Which of 8 crystals that contain strontium has a formation energy of -2.8856 eV/atom, within 0.0700 eV/atom? The formation energy is calculated for one candidate at a time with PBEsol in VASP 6.6.1. The table below lists the volume per atom of each candidate, as known from earlier calculations.

```
candidate     structure  volume per atom (Å³)
Sr2NbAlO6          I4/m                11.718
BaSr2O3           P-3m1                18.108
BaSr2ZrTi2O9      P-3m1                12.767
Sr3GeO            Pm-3m                25.110
SrCrO2           P4/mmm                13.248
SrCaZrRuO6         Pmmm                12.740
Sr2TiSnO6          Amm2                12.710
SrScGeH           P-6m2                20.257
```

The choice is guided by a trend seen in earlier results for crystals that contain strontium. In these, the formation energy is mostly higher where the volume per atom is larger.

A first calculation for SrCrO2 gives a formation energy of -2.1759 eV/atom. The value lies above the target. A smaller volume per atom is called for, and Sr2NbAlO6, at 11.718 Å³, gives -3.1465 eV/atom. The last two results define a straight line. It reaches the target at a volume per atom of roughly 12.129 Å³, so Sr2TiSnO6, at 12.710 Å³, is next. Its value is -2.7881 eV/atom. After three runs, the search has not found the wanted crystal. The results and the guiding rule place its volume per atom between 11.718 Å³ and 12.710 Å³, with -2.8856 eV/atom as the aim. No untried candidate falls in this interval. The nearest value came from Sr2TiSnO6, with -2.7881 eV/atom.